# Strain normal to the plane of Ba2LaTaO6 (R-3) tuned by biaxial strain in the (0001) plane

Goal: a strain normal to the plane of 2.618 % (within 0.200 %) for Ba2LaTaO6 (R-3), to be reached by adjusting the biaxial strain in the (0001) plane. All runs used PBEsol in VASP. Only the settings -2, -1, +1 and +2 % were available for runs.

Run 1 was made at -1 % and gave 1.127 %. So far the result was too low. It is known that a crystal that is stretched in a plane usually gets thinner across it. On that basis -2 % was chosen next. It gave 2.502 %. This result was close enough to the target of 2.618 %, within the tolerance, and the search was finished.